# Matching a desired mean nearest-neighbour distance within crystals of space group P4/mmm

Using VASP 6.6.1 at the r2SCAN level, we calculate the mean nearest-neighbour distance of 12 crystals of space group P4/mmm one at a time until a value of 2.315 Å, within 0.050 Å, is found.

Each candidate is listed below together with its mean atomic mass, which is known beforehand.

\begin{tabular}{lr}
\hline
candidate & mean atomic mass (u) \\
\hline
Al4Ni3Pt & 60 \\
CdSnPb2S4 & 97 \\
Ba3TiSn2O9 & 56 \\
RuSi2 & 52 \\
Ni3IrSi8 & 49 \\
Zr3Pd5 & 101 \\
SrSnPb2 & 155 \\
CaSn2Pb & 121 \\
ZrHfH4 & 46 \\
ZrHfC2 & 73 \\
ScMn2AlC & 39 \\
MgCuPCl & 39 \\
\hline
\end{tabular}

In the case of crystals of space group P4/mmm, earlier work shows that a higher mean atomic mass is largely associated with a larger mean nearest-neighbour distance, and the search is steered accordingly.

1. We begin with ZrHfH4, for which the mean nearest-neighbour distance is 2.042 Å.
2. Since the result lies below the target, the next candidate should have a higher mean atomic mass. The choice is ZrHfC2 (73 u), giving 2.337 Å.

This crystal therefore meets the criterion of 2.315 Å, and the search concludes after two runs.